The 14 candidates are crystals of space group C222, and the aim is a density of 10.282 g/cm³ within 0.300 g/cm³. Calculations use PET-MAD-S 1.6 in UPET, one candidate per run. Known in advance for all candidates is the mean atomic mass, given in the following table.

<table>
<tr><th>candidate</th><th>mean atomic mass (u)</th></tr>
<tr><td>RbKMg4As2S2</td><td>44</td></tr>
<tr><td>Be2CuH6</td><td>10</td></tr>
<tr><td>TiNb2Si6</td><td>45</td></tr>
<tr><td>Ti2VGe6</td><td>65</td></tr>
<tr><td>Ta2NbGe6</td><td>99</td></tr>
<tr><td>Ti2TaGe6</td><td>79</td></tr>
<tr><td>Zr3HfO8</td><td>48</td></tr>
<tr><td>ZrTiSi3Ge</td><td>49</td></tr>
<tr><td>CuAgSn8</td><td>112</td></tr>
<tr><td>Ti2MoSi6</td><td>40</td></tr>
<tr><td>Al8Cu2PtRu</td><td>53</td></tr>
<tr><td>TaNb2Ge6</td><td>89</td></tr>
<tr><td>Hf2TiWSi8</td><td>68</td></tr>
<tr><td>Ti2NbGe6</td><td>69</td></tr>
</table>

Previous results for crystals of space group C222 indicate that a higher mean atomic mass mostly comes with a higher density. Candidates were chosen with this in mind.

The search starts with TiNb2Si6, for which a density of 5.196 g/cm³ is obtained. Too low. Next comes Ta2NbGe6, whose mean atomic mass is higher (99 u). Result: 10.270 g/cm³. This crystal matches the target, so the search is stopped. Total: two runs.